At which pressure does the mean nearest-neighbour distance of Ga2TeSe (P-6m2) reach 2.4912 Å, within 0.0020 Å? We answered this with calculations using PET-OMat-S+D3(BJ) in UPET. The available runs are restricted to 0, 1, 2, 3 and 4 GPa, and intermediate settings were not computed.

A first calculation at 0 GPa yields 2.5170 Å. So far the result is too high. Because pressure usually brings the atoms closer together, the search continued with 2 GPa and obtained 2.4916 Å. That is close enough to the target, 2.4912 Å, and the search stops here after two runs.